This part of the data set looks for a crystal among 10 crystals of three elements whose minimum direct gap is 3.27 eV, to within 0.20 eV. Candidates are calculated one after the other with evGW0@r2SCAN in VASP 6.6.1. The calculations start from crystal structures that had previously been relaxed with PBEsol. The following table lists the candidates together with their mean atomic masses, which were available beforehand.

| candidate | structure | mean atomic mass (u) |
|---|---|---|
| ZrSi5N8 | I-4 | 25 |
| Cs2PtCl6 | Fm-3m | 75 |
| InBN2 | P3m1 | 38 |
| Si5GeN8 | I-4 | 23 |
| GaBN2 | P3m1 | 27 |
| CsNa2As | Heusler | 63 |
| CsNa2Sb | Heusler | 75 |
| Zn3SeS2 | P6_3mc | 57 |
| NaHS | Pmc2_1 | 19 |
| LaSO | Cmce | 62 |

Earlier results for crystals of three elements show that those with a higher mean atomic mass mostly have a smaller minimum direct gap, and this guided the choice of candidates. Calculating ZrSi5N8 first yields a minimum direct gap of 5.01 eV. The result is too high. A crystal with a higher mean atomic mass is chosen next, namely Zn3SeS2, with 57 u, and the calculation gives 3.23 eV. This crystal is therefore the one the search was looking for, found after two runs.